A Debye temperature of 680 K, within 20 K, was sought among 10 crystals of two elements by calculating one candidate at a time with PBE in VASP. The volume per atom of each candidate, as known from earlier calculations, is listed in the following table.

| candidate | volume per atom (Å³) |
|---|---|
| Si3C (P-4m2) | 14.9 |
| AlRh (P3m1) | 14.7 |
| AgPt (P4/mmm) | 16.5 |
| RuSe2 (Pa-3) | 18.0 |
| MoN (WC type) | 10.2 |
| MgS2 (R-3m) | 20.9 |
| CaLi (CsCl type) | 31.3 |
| GaBi (P4/mmm) | 26.7 |
| RuSb4 (P2_1/c) | 25.8 |
| Be2B (antifluorite) | 8.0 |

Among crystals of two elements, a larger volume per atom has been found in earlier results to go mostly with a lower Debye temperature, and the choice of candidates was guided accordingly.

1. For AlRh, the first candidate, the calculation gave 383 K.
2. Too low a result led to the choice of a crystal with a smaller volume per atom, namely Be2B (8.0 Å³), which yielded 1236 K.
3. Drawing a straight line through the last two results gives a volume per atom of about 12.4 Å³. Calculation of MoN, the nearest remaining candidate at 10.2 Å³, yielded 668 K.

This crystal is thus the one that was looked for, and no further candidates were calculated.